Which of 10 films that contain selenium has an electron affinity of 3.839 eV, within 0.030 eV? We calculate the electron affinity candidate by candidate with HSE06 in VASP 6.6.1. The structures come from a prior relaxation with r2SCAN.

Earlier calculations give the band gap for every candidate, as the following table shows.

| candidate | crystal structure | film | band gap (eV) |
|---|---|---|---|
| LaSeF(11-20) | P6_3/mmc | 4.2 Å | 2.748 |
| AgSbSe(010) | Pnma | 4.3 Å | 0.808 |
| Sn3TeSeS(11-20) | P3m1 | 6.4 Å | 0.793 |
| Sc2Ge2Te4Se(010) | Cm | 11.5 Å | 1.781 |
| Hg5TeSe4(100) | I-4m2 | 8.8 Å | 1.190 |
| Ge2TeSe(010) | Cm | 10.1 Å | 1.165 |
| Pb3Se2S(001) | Immm | 19.2 Å | 0.779 |
| ZnHgTeSe(11-20) | R3m | 6.4 Å | 1.942 |
| Cd2TeSe(100) | P4/nmm | 8.3 Å | 1.719 |
| Cd4Te2SeS(11-20) | R3m | 6.6 Å | 2.306 |

Among films that contain selenium, a larger band gap has mostly gone together with a smaller electron affinity in earlier results, and the search makes use of this. We begin with Hg5TeSe4(100) and find 4.453 eV. To lower the result, we pick Cd4Te2SeS(11-20), whose band gap is larger at 2.306 eV. The calculation gives 3.692 eV. A straight line through the two latest results points to a band gap near 2.090 eV. Of the candidates left, ZnHgTeSe(11-20) (1.942 eV) fits best. It gives 3.824 eV. The result lies within the tolerance. We take this crystal as the answer and end the search.